This search runs through 12 crystals of two elements, one LDA calculation in CP2K at a time, until a maximum zone-centre phonon frequency without LO shift of 485 cm⁻¹, within 10 cm⁻¹, turns up.

The table below shows the mean nearest-neighbour distance of every candidate, taken from earlier calculations.

```
candidate        mean nearest-neighbour distance (Å)
Si3Sn5 (P-43m)                                 2.600
TiC (rock salt)                                2.128
SnO2 (P4_2/mnm)                                2.038
Si7Sn (P-43m)                                  2.373
Si5Sn3 (P-4m2)                                 2.486
InTe (P-6m2)                                   2.787
CdS (rock salt)                                2.690
CuO (rock salt)                                2.074
Al3Cd5 (F222)                                  2.840
MnFe (WC type)                                 2.383
Si3Ge (Pmc2_1)                                 2.338
In2S3 (R-3c)                                   2.540
```

The search draws on a trend in earlier results for crystals of two elements. Those with a larger mean nearest-neighbour distance mostly show a lower maximum zone-centre phonon frequency without LO shift.

First up is CdS, yielding 144 cm⁻¹.

That is too low, so we pick a crystal with a smaller mean nearest-neighbour distance: TiC, with 2.128 Å. It gives 554 cm⁻¹.

Since the value lies above the target, we choose Si3Ge for its larger mean nearest-neighbour distance, 2.338 Å. Its result is 497 cm⁻¹.

A linear estimate places the target at a mean nearest-neighbour distance of about 2.382 Å. The candidate nearest to that is MnFe, at 2.383 Å, and it gives 286 cm⁻¹.

To raise the value, we try Si7Sn, with a mean nearest-neighbour distance of 2.373 Å, which is smaller. It returns 491 cm⁻¹.

This is the crystal the search is after, found after five runs.